We sought the crystal among 12 crystals of space group Cccm whose maximum atomic spin moment is 3.69 μB, within 0.20 μB. The maximum atomic spin moment was calculated for one candidate at a time with PBE+U in VASP. For each candidate, the volume per atom has been calculated previously. The values are collected below.

| candidate | volume per atom (Å³) |
|---|---|
| Eu3Hf2S7 | 25.2 |
| EuAl2Se4 | 27.3 |
| EuAl2S4 | 23.8 |
| RbLiCoO2 | 14.2 |
| RbTlNiO2 | 19.4 |
| KNaCoO2 | 15.4 |
| KNaMnO2 | 16.4 |
| EuGa2Se4 | 27.6 |
| LiNi2SnF9 | 11.7 |
| CsNiAgO2 | 17.7 |
| CaFeCO4 | 15.2 |
| KFeAgO2 | 17.1 |

In earlier results for crystals of space group Cccm, crystals whose volume per atom is larger mostly have a larger maximum atomic spin moment. We rely on this trend when selecting candidates.

1. RbLiCoO2 was calculated first and gave a maximum atomic spin moment of 2.57 μB.
2. Since the value was below the target, we chose a crystal with a larger volume per atom. The choice was KFeAgO2, at 17.1 Å³, which gave 4.04 μB.
3. The last two results define a straight line that reaches the target at a volume per atom of about 16.4 Å³. The nearest remaining candidate, KNaMnO2 with 16.4 Å³, gave 4.47 μB.
4. With KNaMnO2, the result moved away from the target. This shows that the volume per atom is not the whole story. To lower the result, the next candidate needed a smaller volume per atom. CaFeCO4, with 15.2 Å³, gave 3.69 μB.

It is therefore the crystal that was looked for. The search required four runs.